Tuning the density of states near the Fermi level of Ta (bcc) by share of Ta replaced by Mn

Aim of this experiment: find the share of Ta replaced by Mn that brings the density of states near the Fermi level of Ta (bcc) to 1.316 states/eV per atom (tolerance 0.006 states/eV per atom). Method: PBE, as implemented in GPAW. In this protocol, the allowed settings are fixed to 0, 3.12, 6.25 and 12.5 %. Intermediate settings cannot be run.

The first run, at 6.25 %, gives 1.217 states/eV per atom. That is too low. With one run we cannot tell which way to go, so a second run is made at 3.12 %. It gives 1.223 states/eV per atom. The direction was right, but the step was too short. The next run is at 0 %, further on. It gives 1.319 states/eV per atom. That is close enough to the target, and no further run is needed. Between the runs, an interpolation puts the exact target of 1.316 states/eV per atom near 0.10 %.